This page tracks a search: what biaxial strain in the (0001) plane brings the density of HfCrSb2 (P-3m1) to 8.50 g/cm³, to within 0.01 g/cm³? The calculations use PET-OMat-S in UPET. We pick the answer from -1, 0, +1 and +2 %, because those are the only settings we can run.

We start at 0 % and get 8.63 g/cm³. The current value is too high. Physics tells us that stretching a crystal usually lowers its density. On that basis we pick +1 % next and get 8.57 g/cm³. From the last two runs, a linear estimate gives about +2.2 %. The nearest setting we can use is +2 %, and it gives 8.50 g/cm³. This lies within the tolerance, so the search stops here after three runs.